**Crystals of space group R3 that contain oxygen screened for a given density**

This search looked among 11 crystals of space group R3 that contain oxygen for one with a density of 3.710 g/cm³, within 0.100 g/cm³, calculating one candidate after another with r2SCAN in VASP 6.6.1.

For all candidates the mean atomic mass was known in advance:

| candidate | mean atomic mass (u) |
|---|---|
| ZnSn2PbO6 | 61 |
| CsHgAs3O6 | 59 |
| CsKSnH6O6 | 26 |
| Sc3Al3WO12 | 31 |
| Li2TaNbO6 | 38 |
| SrHfFe2O6 | 47 |
| AlRu2BiO6 | 53 |
| ZnCdSiGeO6 | 37 |
| Fe3SO6 | 30 |
| KLiTaNbO6 | 42 |
| TiV2RuO6 | 35 |

The choice was guided by earlier results for crystals of space group R3 that contain oxygen, in which a higher mean atomic mass mostly went with a higher density.

The first candidate was SrHfFe2O6, with a density of 6.692 g/cm³. Too high, so the search moved to a lower mean atomic mass, choosing Fe3SO6 at 30 u. It gave 4.110 g/cm³. From the last two results, a linear estimate placed the target near a mean atomic mass of 27 u. The candidate closest to this, CsKSnH6O6 with 26 u, gave 3.732 g/cm³. Its result matched 3.710 g/cm³ within the tolerance, which made it the crystal looked for.